### Finding the share of As replaced by P that gives GaAs (zinc blende) a chosen transverse speed of sound

At which share of As replaced by P does the transverse speed of sound of GaAs (zinc blende) reach 2.76 km/s within 0.03 km/s? Determined by calculations with PET-OMAD-S in UPET. Of all settings, only 0, 25, 50, 75 and 100 % can be used for runs.

The first run, at 50 %, gives 2.94 km/s. The result is too high, but a single run does not give the direction. At 25 %: 2.78 km/s. That matches 2.76 km/s within tolerance, and the search stops here, after two runs.